For WMo3Te5Se3 (P3m1), the task is to locate the biaxial strain in the (0001) plane that gives a band gap of 0.24 eV, with a tolerance of 0.03 eV. The runs are done with HSE03 in VASP. The atomic positions and cell shapes had already been relaxed with rev-vdW-DF2 before the present calculations. The calculations can only be run at the following settings: -3, -1.5, 0, +1.5 and +3 %.

At 0 %, the starting point, the result is 0.42 eV. This value lies above the target. One run alone does not tell us in which direction to go, so we try -3 % next and obtain 0.54 eV. A straight line through the last two runs reaches the target at about +4.5 %. The nearest setting available is +3 %, which gives 0.00 eV. Since the results at 0 % and +3 % bracket the target, we choose +1.5 %, which lies between them, and obtain 0.23 eV. Since this lies within the tolerance, no further runs are needed. In total the search took four runs.